Picking a candidate from films that contain ruthenium by density of states near the Fermi level

The question is which of 8 films that contain ruthenium has a density of states near the Fermi level of 0.310 states/eV per atom, within 0.030 states/eV per atom. We calculate the density of states near the Fermi level one candidate at a time with PBEsol in the unnamed plane-wave code. From earlier calculations, the candidates have the following values of mean nearest-neighbour distance:

```
candidate     crystal structure   film  mean nearest-neighbour distance (Å)
RuOsB4(110)                Pmm2  7.3 Å                                1.890
RuB2(100)                  Pmmn  8.5 Å                                1.882
Co6Ru(100)                 C2/m  3.9 Å                                2.360
Al2CoRu(110)             P4/mmm  6.2 Å                                2.473
RuO3(11-20)              P6_322  7.1 Å                                1.790
YRu2P2(100)              I4/mmm  6.0 Å                                2.423
CoRuSi2(001)               P2_1  9.1 Å                                2.323
RuW(11-20)                 R-3m  5.5 Å                                2.591
```

Among films that contain ruthenium, those with a larger mean nearest-neighbour distance mostly have a higher density of states near the Fermi level as well, judging by earlier results. That shapes which candidate we try.

Our first run is on RuW(11-20), which gives 1.142 states/eV per atom.

Too high. Next is RuOsB4(110), whose mean nearest-neighbour distance is smaller at 1.890 Å, and it gives 0.299 states/eV per atom.

The search is done, since this crystal is the match. Total: two runs.